I looked for one of 11 crystals that contain magnesium with a mean nearest-neighbour distance of 2.804 Å within 0.030 Å, calculating the candidates one by one with PET-OMat-S in UPET.

Here are the candidates with their mean atomic mass, which we already know:

| candidate | structure | mean atomic mass (u) |
|---|---|---|
| La6MgIn | Cm | 122 |
| Mg3ZnCdTe5 | Pm | 89 |
| Mg2TeSe | R3m | 64 |
| Mg4Ni3 | C2/m | 39 |
| Mg2ZnO3 | I4/mmm | 27 |
| LiMgCdPd | F-43m | 63 |
| MgMnO2 | P3m1 | 28 |
| Mg3ZnSi2 | Pn-3m | 32 |
| MgTiBi2S6 | R3 | 68 |
| Mg6Te2SeS3 | P3m1 | 48 |
| MgZn4O5 | P3m1 | 37 |

For crystals that contain magnesium, previous results suggest that where the mean atomic mass is higher, the mean nearest-neighbour distance is mostly larger too. I let that guide the search.

For La6MgIn, the first candidate, the mean nearest-neighbour distance came out as 3.402 Å. Too high, so I moved to a crystal with a lower mean atomic mass, namely Mg3ZnCdTe5 (89 u), which gave 2.775 Å. So this is the crystal in question, and the search ended after two runs.